Data for TeH4C9N2 (C2/m): in-plane stress against biaxial strain in the (001) plane

At which biaxial strain in the (001) plane does the in-plane stress of TeH4C9N2 (C2/m) reach 0.40 GPa, within 0.08 GPa? This is determined by calculations with HSE06+D3(BJ) in the unnamed code. No settings other than -2, -1, +1 and +2 % were considered in the calculations.

The first run, at -2 %, gives -1.11 GPa. The next run used -1 %, which gave -0.48 GPa. This setting was chosen on the side indicated by physics, since more stretching needs more tensile stress and the preceding value was too low. By a linear estimate from the last two runs, the target lies at about +0.4 %. The run is made at the nearest available setting, +1 %, and gives 0.36 GPa. This value lies within the tolerance, so the search was concluded after three runs.